**Searching crystals that contain indium for a target mean nearest-neighbour distance**

The search covers 13 crystals that contain indium. The goal is a mean nearest-neighbour distance of 2.750 Å, within 0.020 Å. One by one, candidates get a PET-OMat-S calculation in UPET.

The mean atomic mass of every candidate is already known. The table lists it.

```
candidate    structure  mean atomic mass (u)
GaIn3Sb2AsP         Pm                  95.4
AlIn4As4P           Cm                  81.7
In2Cu2Te3S          C2                  96.4
GaInSb2           P3m1                 107.0
InPb         CsCl type                 161.0
MnAlIn            Fmmm                  65.6
CrInCuRu          P4mm                  82.9
AlGaIn6N8         P3m1                  56.1
In2Ni3Au        P6/mmm                 100.4
InAg2Au           P3m1                 131.9
AlIn3Sb4            Cm                 107.3
InSbAsP           Pmm2                  85.6
In4SbAs2P         Amm2                  95.2
```

For crystals that contain indium, earlier results point one way. When the mean atomic mass is higher, the mean nearest-neighbour distance is mostly larger too. That helps decide which candidate to try. For AlIn3Sb4, the first candidate, the mean nearest-neighbour distance is 2.788 Å. Too high. GaInSb2 has a lower mean atomic mass, namely 107.0 u, so it comes next. It gives 2.747 Å. So the search has found its crystal. It took two runs.